Here the task is to find the strain along [001] under uniaxial stress that brings the minimum direct gap of Ba2GeO4 (I4/mmm) to 5.766 eV, with a tolerance of 0.008 eV. The runs are done with HISS in the unnamed code. The runs I have available cover -1, 0, +1 and +2 % and nothing in between.

I begin at 0 %, which gives 5.736 eV. That is too low, and a single run does not tell me which way to go, so I try +2 % next. This gives 5.593 eV. The direction was wrong, so I turn round and go to -1 %. This gives 5.761 eV. That meets the target 5.766 eV within the tolerance, and I stop.